Using PET-OMat-S in UPET, the mean nearest-neighbour distance of 10 crystals that contain ruthenium is calculated one candidate at a time until one lies within 0.009 Å of 2.334 Å. For all candidates, the mean atomic mass is known in advance:

| candidate | structure | mean atomic mass (u) |
|---|---|---|
| CoCuRu | Imm2 | 74.5 |
| Co2NiRuSi8 | Pmmm | 41.9 |
| Ta2Al3Ru3 | Pmmm | 93.3 |
| NiRuSi | P-62m | 62.6 |
| CuAgIrRu | P4mm | 116.2 |
| CoRu | Cm | 80.0 |
| TaCoNiRu | F-43m | 99.9 |
| Al4NiIr2Ru | Pmmm | 81.5 |
| Al6Co3PtRu2 | P4/mmm | 61.3 |
| NiIrRu2 | P-6m2 | 113.3 |

Earlier results for crystals that contain ruthenium show that those with a higher mean atomic mass mostly have a larger mean nearest-neighbour distance. This trend guides the choice of candidates. The search begins with Ta2Al3Ru3. Its mean nearest-neighbour distance is 2.666 Å. The result exceeds the target. The next candidate therefore has a lower mean atomic mass: Al6Co3PtRu2 (61.3 u), which gives 2.525 Å. This lies above the target. With its lower mean atomic mass of 41.9 u, Co2NiRuSi8 is calculated next and gives 2.338 Å. With a result inside the tolerance, this is the crystal sought, found after three runs.